# Locating a wanted volume per atom among crystals of space group P3m1

This section seeks, among 14 crystals of space group P3m1, a crystal whose volume per atom equals 12.2 Å³ to within 0.5 Å³, with each candidate calculated in turn using MACE-MPA-0 as implemented in MACE.

Already known for each candidate is the mean atomic mass, which the following table lists.

| candidate | mean atomic mass (u) |
|---|---|
| SiSn3O8 | 42.68 |
| Zr3HfNb2N6 | 60.17 |
| ZnCuO2 | 40.23 |
| TiSi3C4 | 22.52 |
| HfNb2SiC2 | 69.40 |
| Al3CoRh | 48.56 |
| ZrMoCN | 53.30 |
| Mg2Zn3Hg3S8 | 68.94 |
| MgZn7S8 | 46.15 |
| ZrHfTiSe6 | 87.93 |
| Co3Ag5PdSn3 | 98.22 |
| In2NiAgPd | 100.52 |
| AlInB2N4 | 27.43 |
| Mo2Si3C5 | 33.62 |

For crystals of space group P3m1, earlier results indicate that a higher mean atomic mass mostly comes with a larger volume per atom. This relation is used to direct the search.

For the first candidate, Al3CoRh, the result is 14.7 Å³. The result lies above the target, so the next candidate should have a lower mean atomic mass. This is Mo2Si3C5, whose mean atomic mass is 33.62 u, and it yields 11.4 Å³. Drawing a straight line through the two most recent results places the target near a mean atomic mass of 37.24 u, so ZnCuO2, the closest of those left at 40.23 u, is calculated next and yields 12.1 Å³. The search therefore ends with this crystal, which matches the target of 12.2 Å³ after three runs.